# Searching crystals that contain gallium for a given effective electron mass

The task in this entry is to find, among 9 crystals that contain gallium, one whose effective electron mass is 0.17 mₑ within 0.01 mₑ. Each candidate is calculated separately with LDA in CP2K. Before these calculations I relaxed the crystal structures with a different method, PBE+D3(BJ). Earlier calculations give the following values of band gap for the candidates.

| candidate | band gap (eV) |
|---|---|
| Al3GaB4N8 (Pmm2) | 2.4 |
| GaSe (P6_3mc) | 0.5 |
| Al3Ga5Se6S2 (P3m1) | 0.8 |
| Ga6In6TeSe9S2 (P31m) | 0.3 |
| Ga3InSe3S (P3m1) | 0.5 |
| GaInSeS (Pm) | 0.5 |
| Ga3InSeS3 (P3m1) | 0.8 |
| Ga3Se2S (Cm) | 0.7 |
| Al2Ga9InSe3S9 (P31m) | 1.1 |

Earlier results for crystals that contain gallium show that those with a larger band gap mostly have a larger effective electron mass, and I use this to guide the choice.

A first calculation, for Ga3Se2S, gives an effective electron mass of 0.11 mₑ. Too low. I therefore pick Al3Ga5Se6S2, whose band gap is larger at 0.8 eV, and obtain 0.17 mₑ. With this result the crystal matches the target, and I stop.